Target: a density of 5.123 g/cm³ for TiGeO4 (Cmmm), to within 0.009 g/cm³, by varying the pressure. Calculations were done with CHGNet 0.3.0 in the chgnet package. Calculations can only be run at the following settings: 0, 2.5, 5 and 7.5 GPa.

The first run, at 0 GPa, gives 5.006 g/cm³.

The current value is too low. As pressure raises the density, 5 GPa is the sensible next step, and it gives 5.122 g/cm³. That meets the tolerance, and the search finishes after two runs.